The mean nearest-neighbour distance of Ba2TaFeO6 (P4/mmm) is to be brought to 2.1648 Å, with a tolerance of 0.0001 Å, by varying the strain along [100] under uniaxial stress. All values are obtained from PBE calculations in VASP. Only a limited set of settings is available for the calculations, namely -2.4, -1.2, 0, +1.2 and +2.4 %.

The first run, at 0 %, gives 2.1641 Å. The next setting is fixed by the observation that stretching a crystal usually moves its atoms apart. As the present value is too low, the run is made at +2.4 %. It gives 2.1650 Å. As the target lies between the outcomes at 0 % and +2.4 %, the next run is placed at +1.2 %. This yields 2.1645 Å. The target 2.1648 Å lies between the results for the neighbouring settings +1.2 % and +2.4 %, but neither result falls within the tolerance. The closest is obtained with +2.4 %, namely 2.1650 Å. A straight line between the two results reaches the target at about +1.9 %.